Which of 13 crystals of space group C2/m has a band gap of 1.0 eV within 0.2 eV? Candidates calculated in turn with HSE06 using VASP. Structures relaxed beforehand with PBEsol. Known mean atomic mass for all candidates:

```
candidate,mean atomic mass (u)
Bi4PIO4,105.78
AlGaCu2O4,35.97
Ti4Pb2O9F2,46.34
VPO5,23.13
Ge3SnO8,38.72
Mn2SeS,55.23
YSc3Al2N6,30.15
Sb2Te2Se,115.54
Bi4INO4,104.08
Pb2OF5,65.67
TaPO5,41.70
Sn2Sb2Te5,124.33
RbKTa2O6,58.25
```

The choice of candidates relies on earlier results for crystals of space group C2/m, in which a higher mean atomic mass has mostly come with a smaller band gap.

The first candidate, Sn2Sb2Te5, gives 0.0 eV. To bring the result up, Bi4INO4 is calculated next, with a lower mean atomic mass of 104.08 u. It gives 1.0 eV. That meets the target of 1.0 eV, so this crystal is the one looked for. Stopped after two runs.